## Searching crystals that contain oxygen for a target minimum direct gap

Using CP2K 2026.2 with PBE, minimum direct gap is calculated candidate by candidate to find which of 12 crystals that contain oxygen reaches 3.447 eV within 0.100 eV. Previously calculated values of the formation energy for all candidates are collected in the table that follows.

\begin{tabular}{lrr}
\hline
candidate & structure & formation energy (eV/atom) \\
\hline
Hg3WPb3Sb2O14 & P321 & -0.962 \\
Ga2PbO4 & Ama2 & -1.628 \\
HfSO & P2\_13 & -2.643 \\
KTaO3 & Amm2 & -2.741 \\
Sc2TaNbO8 & P2 & -3.163 \\
SrZrSnPbO6 & Pm & -2.275 \\
LuTaO4 & Cmmm & -3.186 \\
LuYTa2O8 & P2 & -3.299 \\
ScAl3O6 & R3 & -3.092 \\
ZnGeO2 & Cmmm & -0.974 \\
SrZrO3 & Pnma & -3.292 \\
TiSiO4 & P6\_3mc & -2.821 \\
\hline
\end{tabular}

Within crystals that contain oxygen, previous results link a higher formation energy mostly to a smaller minimum direct gap. The next candidate is chosen with this in mind. We begin with Sc2TaNbO8, obtaining 3.604 eV. Next is ScAl3O6, whose formation energy of −3.092 eV/atom is higher. Its result is 5.147 eV. Against expectation, ScAl3O6 moves the result away from the target, so more than formation energy is at work. The search proceeds. Since the value is too high, Ga2PbO4 is tried next, having a higher formation energy of −1.628 eV/atom. It yields 3.489 eV. Matching the target of 3.447 eV, this crystal is the one sought, found after three runs.